**Screening films with (110) faces that contain oxygen by their ionisation energy**

The goal is an ionisation energy of 7.3 eV, within 0.1 eV, found among 13 films with (110) faces that contain oxygen. The ionisation energy of each candidate is calculated in turn with PBE in GPAW 26.7.0. From earlier calculations, we already know the band gap of every candidate. The table lists them.

```
candidate       crystal structure    film  band gap (eV)
NbNO(110)                  I4_1md   4.2 Å          1.056
Mg2SO(110)                 P4/mmm   4.9 Å          3.029
CaV2O6(110)                  C2/m  13.8 Å          2.490
NaAgO(110)           half-Heusler   4.0 Å          0.730
CdO(110)              zinc blende   5.5 Å          0.823
ScAsO4(110)              I4_1/amd   4.8 Å          3.210
Pb2ClOF(110)                 Cmme   5.3 Å          3.020
CdPdO2(110)                  Pmna   7.0 Å          0.414
HfSiO4(110)                 F-43m   5.8 Å          0.818
TaBiO4(110)              I4_1/amd   8.0 Å          2.991
Mg3ZnO4(110)               P4/mmm  10.7 Å          2.382
Ba2ZnMoO6(110)              Fm-3m  11.6 Å          1.902
Mg2ZnCdO4(110)               P4mm   6.6 Å          1.133
```

Earlier results for films with (110) faces that contain oxygen show that those with a larger band gap mostly have a higher ionisation energy. We use this to choose the next candidate. First up is CdO(110), with an ionisation energy of 5.5 eV. Since the result is too low, we turn to CaV2O6(110), which has a larger band gap (2.490 eV). It gives 7.3 eV. That does it. CaV2O6(110) gives 7.3 eV, close enough to 7.3 eV.